At what share of Cl replaced by Br does the formation energy of BeCl2 (Ibam) reach -1.39 eV/atom, within 0.02 eV/atom? This is determined by calculations with r2SCAN+D3(BJ) in VASP. Only the settings 0, 25, 50, 75 and 100 % are available for runs.

The initial run at 50 % gives a value of -1.48 eV/atom.

This is too low. One run does not show which direction to take, so a second run is made at 25 %. It gives -1.56 eV/atom.

A straight line through the last two runs reaches the target at about 78 %. The nearest setting available is 75 %, which gives -1.40 eV/atom.

Since this is within the tolerance, the search is closed, having taken three runs in total.